The task is to find the biaxial strain in the (0001) plane at which ScGa2InO6 (R3) has a mean nearest-neighbour distance of 1.9489 Å, to within 0.0010 Å. The calculations use PBEsol in the unnamed code. Our choice is restricted to -3, -2, -1 and 0 %, because these are the only settings at which a run can be done.

The starting run at -2 % comes out at 1.9574 Å. At this point the value is too high. Recall that stretching a crystal usually moves its atoms apart. Following this, we move to -3 %, which gives 1.9488 Å. This matches the target of 1.9489 Å within the tolerance, so the search stops after two runs.